The question here is at which biaxial strain in the (0001) plane the density of GaAlN2 (P3m1) reaches 4.766 g/cm³, within 0.010 g/cm³. Calculations with SevenNet-0 in SevenNet answer it. One thing to be aware of is that the setting cannot be varied freely. Runs are possible at -3, -2, -1 and 0 % and at no other values.

A first run at 0 % gives 4.638 g/cm³. The current result is too low, and stretching a crystal usually lowers its density. Putting those two together, the next setting to try was -2 %. It gave 4.772 g/cm³. Since this is within the tolerance, the search is finished, with two runs in total.